The question was which of 10 crystals of three elements had an effective electron mass of 0.28 mₑ, within 0.04 mₑ. The effective electron mass was calculated for one candidate at a time with PW91 in GPAW 26.7.0. The calculations used structures previously relaxed with LDA.

The minimum direct gap of each candidate, known from earlier calculations, was as follows.

| candidate | structure | minimum direct gap (eV) |
|---|---|---|
| Ge2SiN4 | Pm | 3.24 |
| LaInO3 | P3m1 | 1.82 |
| K3NaS2 | Fd-3m | 1.95 |
| Sr2CaF6 | P-3m1 | 7.46 |
| Zn6TeSe5 | R3 | 1.34 |
| LaScO3 | P3m1 | 3.92 |
| Si4GeSn5 | Imm2 | 0.58 |
| MgZnSe2 | R3m | 1.78 |
| LaYO3 | P3m1 | 4.46 |
| LaAlO3 | P3m1 | 2.89 |

In earlier results for crystals of three elements, those with a larger minimum direct gap tended to have a larger effective electron mass. Candidates were chosen with this in mind. LaAlO3 was calculated first. Its effective electron mass was 0.40 mₑ. The value lay above the target, so K3NaS2, with a smaller minimum direct gap (1.95 eV), followed. It gave 0.33 mₑ. Drawing a straight line through the previous two results pointed to a minimum direct gap of about 1.28 eV. Among those left, Zn6TeSe5 (1.34 eV) was closest. Its result was 0.11 mₑ. From the last two results, a straight line gave a minimum direct gap of about 1.81 eV for the target. LaInO3, at 1.82 eV, was the nearest remaining crystal and gave 0.30 mₑ. This was the crystal sought, and the search ended after four runs.